The task is to find, among 10 sheets that contain titanium, a crystal whose maximum atomic spin moment is 4.2 μB within 0.1 μB. Each candidate is computed in turn with rev-vdW-DF2 in VASP. Here are the candidates together with their mean nearest-neighbour distance, taken from earlier calculations.

| candidate | form | mean nearest-neighbour distance (Å) |
|---|---|---|
| TiCrCl6 | 2 layers | 2.3689 |
| TiCrS4 | 2 layers | 2.3549 |
| TiMnI6 | 2 layers | 2.7664 |
| TiCrTe4 | single layer | 2.7125 |
| TiNiBr2O2 | single layer | 2.1436 |
| TiMnS2Br2 | 2 layers | 2.4623 |
| TiFeCl6 | single layer | 2.3737 |
| TiNiCl6 | 2 layers | 2.3542 |
| TiMnSe3 | 2 layers | 2.5357 |
| TiCl3 | single layer | 2.4136 |

Since earlier results for sheets that contain titanium show that a larger mean nearest-neighbour distance mostly comes with a larger maximum atomic spin moment, the mean nearest-neighbour distance serves as a guide.

The first candidate is TiMnS2Br2, whose maximum atomic spin moment comes out as 3.6 μB. Too low, then. Next is TiCrTe4, whose mean nearest-neighbour distance of 2.7125 Å is larger, and it yields 2.6 μB. Against the rule of thumb, the result for TiCrTe4 moved away from the target, so mean nearest-neighbour distance is not all that counts. The search continues. As the value falls short of the target, the next candidate should have a larger mean nearest-neighbour distance. This is TiMnI6, at 2.7664 Å, which gives 4.2 μB. This is the crystal we were looking for, so the search ends.